The aim is the share of Se replaced by S at which Al2GaInSe6 (Pm) has a lattice parameter b of 3.8409 Å (tolerance 0.0080 Å). Runs were done with PBEsol in GPAW 26.7.0. The setting can only take the values 0, 16.7, 66.7, 83.3 and 100 %.

At 16.7 % the result is 3.8039 Å.

Too low. With a single point the direction is unknown, so a second run at 0 %: 3.8359 Å. The target was 3.8409 Å, and this result is within the tolerance, which ends the search.